From a set of 13 crystals that contain aluminium, a crystal with a band gap of 8.209 eV, allowing a deviation of 0.200 eV, is to be found. Each candidate is calculated individually in GPAW at the GLLB-SC level. Relaxed structures from PBEsol served as input for the calculations reported here. Before the search, the mean atomic mass of each candidate is already available, as shown in the following table.

```
candidate	structure	mean atomic mass (u)
AlGa2P3	P3m1	43.23
Al7Ga2As6P3	Cm	48.38
ScAl2GaN4	P3m1	28.08
ScAlO3	R3m	23.99
AlGaAsP	P3m1	50.65
Al2InN3	I-4m2	35.13
Al4GaInP6	P3m1	39.86
Al2GaP3	P3m1	36.10
LiAlO2	P4_12_12	16.48
Al2AsP	P-4m2	39.96
YAl2N3	Cmc2_1	30.82
Al2InP3	P3m1	43.62
CsAlO2	Fd-3m	47.97
```

For crystals that contain aluminium, it is known from earlier results that a higher mean atomic mass is mostly accompanied by a smaller band gap. This trend is used to select the next candidate.

For YAl2N3, the first candidate, the calculated band gap is 4.542 eV.

A lower mean atomic mass is sought in the next candidate because the last result lies below the target. This leads to LiAlO2, with 16.48 u, which gives 8.329 eV.

This is within the tolerance around the target of 8.209 eV, so this crystal is the one sought. The search is ended after two runs.